Ge2SeS (single layer): the biaxial strain in its plane that gives a chosen minimum direct gap

Search over biaxial strain in its plane for Ge2SeS (single layer). Target minimum direct gap: 1.283 eV within 0.010 eV. Each run is a WC calculation in SIESTA. The available settings are 0, +1, +2 and +4 %. No others can be run.

The first run is at 0 %. It gives 1.146 eV. Run one was at an extreme setting. The value was below the target. Only one direction is left to search. +2 % was tried next. Result: 1.284 eV. This lies within the tolerance. The search ends.